Tuning the mean nearest-neighbour distance of ZrB2 (P6/mmm) by share of Zr replaced by Ta

Goal: a mean nearest-neighbour distance of 2.023 Å for ZrB2 (P6/mmm), within 0.003 Å, by choice of share of Zr replaced by Ta. The runs are done with PBEsol in VASP 6.6.1. Only the settings 0, 33.3, 66.7 and 100 % are available for runs.

At 0 %, the first calculation yields 2.058 Å.

The first result, taken at an end of the range, was too high. This leaves only one direction open. Running with 33.3 % gives 2.024 Å. This meets the target of 2.023 Å within the tolerance, and the search stops.